**Which of the crystals that contain silicon has the longitudinal speed of sound we want?**

We search 9 crystals that contain silicon for one with a longitudinal speed of sound of 8.0 km/s, allowing 0.1 km/s either way. Each candidate is calculated on its own, with Tersoff in LAMMPS 22 Jul 2025. From earlier calculations we already know the mean nearest-neighbour distance of each candidate. Here they are:

| candidate | mean nearest-neighbour distance (Å) |
|---|---|
| SiC (P6_3mc) | 1.87 |
| SiGe9 (R3m) | 2.43 |
| Si7C (P-43m) | 2.08 |
| Si11Ge (Cm) | 2.35 |
| SiGe (P3m1) | 2.39 |
| SiGe (P-6m2) | 2.38 |
| SiGe7 (P-43m) | 2.42 |
| Si7Ge3 (Imm2) | 2.37 |
| Si3Ge7 (R3m) | 2.41 |

Earlier results tell us something useful about crystals that contain silicon: when the mean nearest-neighbour distance is larger, the longitudinal speed of sound is mostly lower. This guides which candidate we pick.

We start with Si3Ge7. Its longitudinal speed of sound comes out as 5.9 km/s. We are below the target, which points to a smaller mean nearest-neighbour distance. The next candidate is Si11Ge, with a mean nearest-neighbour distance of 2.35 Å, and it gives 8.0 km/s. This is the one we were after, with the target of 8.0 km/s met, and the search ends after two runs.